## Finding the pressure that gives TaNbC2 (P-6) a desired density

The aim here is to find the pressure at which TaNbC2 (P-6) has a density of 10.23 g/cm³ to within 0.02 g/cm³. We address this with PBE in GPAW. Runs are available at 0, 2, 4 and 8 GPa and at no other settings.

At 0 GPa, the starting point, the result is 10.14 g/cm³. The value so far is too low. Since pressure raises the density, the next run moved to 2 GPa, which gave 10.22 g/cm³. This is close enough to 10.23 g/cm³ to satisfy the tolerance, and the search stops at this point.